## Screening crystals that contain germanium for a target maximum zone-centre phonon frequency without LO shift

The question is which of 10 crystals that contain germanium reaches a maximum zone-centre phonon frequency without LO shift of 166.6 cm⁻¹, within 10.0 cm⁻¹. We answer it by calculating one candidate after the other with MACE-MPA-0 in MACE.

The volume per atom of each candidate is known from earlier calculations and is listed below.

```
candidate            volume per atom (Å³)
Zr2NbGeO8 (P-4m2)                    11.3
Fe6Ge2C (P-62m)                      11.0
FeNi3Ir3Ge (P4mm)                    13.0
Pt2Ir2SiGe3 (Pm)                     15.9
Pd2Ru3Si3Ge2 (Cmmm)                  13.7
WMo2Si5Ge (Cm)                       13.8
Al2Pd9Ge (P4/mmm)                    15.1
CoRuSiGe (Pmn2_1)                    13.6
Ni2PtRuGe4 (Pm)                      15.0
BaGe5 (P6/mmm)                       23.3
```

For crystals that contain germanium, earlier results suggest that volume per atom and maximum zone-centre phonon frequency without LO shift mostly move in opposite directions. A candidate with a larger volume per atom is therefore likely to have a lower maximum zone-centre phonon frequency without LO shift, and we choose accordingly. Our first candidate, Ni2PtRuGe4, has a maximum zone-centre phonon frequency without LO shift of 260.7 cm⁻¹. Since we are above the target, we choose a crystal with a larger volume per atom. Pt2Ir2SiGe3, at 15.9 Å³, gives 349.0 cm⁻¹. The result for Pt2Ir2SiGe3 moved away from the target, against the rule of thumb, so the volume per atom is not all that counts. We continue the search. Since we are above the target, we choose a crystal with a larger volume per atom. BaGe5, at 23.3 Å³, gives 166.8 cm⁻¹. This crystal meets the requirement, which completes the search.